The question is at which biaxial strain in the (0001) plane the minimum direct gap of Mo4SeS7 (P3m1) reaches 1.33 eV, within 0.01 eV. I answered it with optB88-vdW calculations in VASP 6.6.1. These runs start from structures that had already been relaxed with PBE+D3(BJ). Only -1.5, -1, -0.5 and 0 % are available as settings for the runs.

A first calculation at 0 % returns 1.26 eV. The first result, taken at the outermost setting, was under the target. The search can only move one way from there, so −0.5 % followed, giving 1.32 eV. With this result inside the tolerance, the search is complete after two runs.